Among 12 crystals of space group C2/m, we look for one with a maximum zone-centre phonon frequency without LO shift of 99.3 cm⁻¹, within 20.0 cm⁻¹. The maximum zone-centre phonon frequency without LO shift is calculated with r2SCAN in the unnamed plane-wave code for one candidate after another. Below is the mean nearest-neighbour distance of each candidate, taken from earlier calculations.

| candidate | mean nearest-neighbour distance (Å) |
|---|---|
| SnPb3Te4 | 3.22 |
| Ge3C | 1.94 |
| Sc2AlIn2N5 | 2.18 |
| YNbO4 | 1.97 |
| Sc2Se3 | 2.64 |
| HfSn3O8 | 2.06 |
| GaAlN2 | 2.05 |
| InAlN2 | 2.10 |
| CdSbS2Br | 2.60 |
| Mg5Zn2O7 | 2.09 |
| Mg5CdS6 | 2.59 |
| Lu2Si2O7 | 1.73 |

We let earlier results for crystals of space group C2/m guide the choice. In those, a larger mean nearest-neighbour distance mostly came with a lower maximum zone-centre phonon frequency without LO shift.

We begin with YNbO4, for which the calculation gives 847.2 cm⁻¹.

The result is above the target. We therefore try SnPb3Te4, with a larger mean nearest-neighbour distance of 3.22 Å, and obtain 106.9 cm⁻¹.

This value is within the tolerance, so this crystal is the one we wanted.